The task is to find the pressure that brings the product of resistivity and mean free path of Ti (hcp) to 11.17 ×10⁻¹⁶ Ω m², within 0.02 ×10⁻¹⁶ Ω m². Each run is a calculation with PBEsol in VASP 6.6.1. Only the settings 0, 1.5, 3 and 4.5 GPa are available for the calculations.

Step 1: run at 0 GPa. The value is 11.34 ×10⁻¹⁶ Ω m². The first setting lies at the end of the range. Its value is too high. So the search continues on the one side that is left, with 3 GPa. This gives 11.08 ×10⁻¹⁶ Ω m². The linear estimate is 2.0 GPa. Of the available settings, 1.5 GPa is nearest. It yields 11.16 ×10⁻¹⁶ Ω m². The result agrees with the target 11.17 ×10⁻¹⁶ Ω m² within the tolerance. We stop after three runs.